### A screen of films with (11-20) faces by electron affinity

Out of 15 films with (11-20) faces, which one has an electron affinity of 3.43 eV (within 0.07 eV)? To find out, we calculated the electron affinity for the candidates one after the other, using PBE in GPAW 26.7.0. The structures we used were relaxed beforehand with a different method, PBEsol.

For each candidate, the band gap is known from previous calculations:

| candidate | crystal structure | film | band gap (eV) |
|---|---|---|---|
| Ga3AsP2(11-20) | P3m1 | 5.8 Å | 0.3 |
| AlIn2Sb2As(11-20) | P3m1 | 4.4 Å | 1.4 |
| HfSiC2(11-20) | R3m | 11.5 Å | 0.5 |
| InAlN2(11-20) | R3m | 4.9 Å | 0.5 |
| ScAlO3(11-20) | R3c | 7.6 Å | 3.7 |
| In2SbAs(11-20) | R3m | 8.9 Å | 0.8 |
| Hg2TeSe(11-20) | R3m | 11.2 Å | 0.4 |
| Al2O3(11-20) | R-3c | 9.6 Å | 3.2 |
| Al2SbAs(11-20) | P3m1 | 8.4 Å | 1.4 |
| GaInSb2(11-20) | P3m1 | 4.5 Å | 1.3 |
| Y2ScBiN4(11-20) | – | 8 Å, Bi at the surface | 1.3 |
| ZnSe(11-20) | wurtzite | 7.9 Å | 2.2 |
| AlInP2(11-20) | P3m1 | 4.0 Å | 2.1 |
| MgZnO2(11-20) | P3m1 | 4.9 Å | 2.3 |
| In2CS(11-20) | R3m | 7.6 Å | 0.6 |

For films with (11-20) faces, a larger band gap usually goes along with a smaller electron affinity, based on earlier results. This helped us choose the next candidate.

The first candidate is Hg2TeSe(11-20), and its electron affinity comes out as 4.62 eV. This is too high, so next we tried a crystal with a larger band gap: AlInP2(11-20), whose band gap is 2.1 eV. It gives 3.53 eV. Drawing a straight line through the two latest results, we expect the target near a band gap of 2.3 eV. The closest remaining candidate is MgZnO2(11-20) at 2.3 eV, which gives 3.41 eV. That does it. MgZnO2(11-20) comes out at 3.41 eV, and we reached the target of 3.43 eV in three runs.